### Finding a crystal with a given maximum zone-centre phonon frequency without LO shift among crystals of space group P-6m2

The search ran over 10 crystals of space group P-6m2, looking for a maximum zone-centre phonon frequency without LO shift of 1224 cm⁻¹ within 30 cm⁻¹. Candidates were calculated one after another with PBE+D4 in CP2K.

The table below gave the volume per atom for every candidate, taken from earlier calculations.

```
candidate  volume per atom (Å³)
InBAsN                    17.92
GaTlS2                    24.31
AlBAsN                    14.85
AlBP2                     19.19
AlBN2                     11.93
AlBAs2                    21.33
GaInSe2                   26.80
GaBAsN                    15.52
In2SeS                    27.70
GaSe                      24.28
```

Earlier work on crystals of space group P-6m2 had shown that a larger volume per atom mostly meant a lower maximum zone-centre phonon frequency without LO shift, so we chose accordingly.

We started with AlBAsN, which gave 957 cm⁻¹.

To bring the value up, the next pick had a smaller volume per atom. It was AlBN2, whose volume per atom was 11.93 Å³, and the result was 1207 cm⁻¹.

So this crystal was the one, and the search ended.